The aim here is to find the number of layers at which the band gap of SnPbO2 (P4/nmm) reaches 2.493 eV, to within 0.100 eV. This was done with calculations using HSE06@PBE in GPAW. The crystal structures had already been relaxed with PBE+D3(BJ) before these calculations were done. Because the available runs cover just 1, 2, 3 and 5 layers, the question can only be answered to the resolution of these settings.

I started at 1 layer, which gives 3.420 eV. The first run used the setting at one end of the available range, and the value it gave was too high. This meant that only the settings on one side of it were left to try, so the next run used 3 layers, which gave 1.496 eV. With the target between the results for 1 layer and 3 layers, a run at 2 layers was the obvious next step. It gives 2.444 eV. Since this is within the tolerance, the search stopped at this point, having taken three runs.

The table below lists all of the runs described above, in the order in which they were carried out.

| layers | band gap (eV) |
|---|---|
| 1 | 3.420 |
| 3 | 1.496 |
| 2 | 2.444 |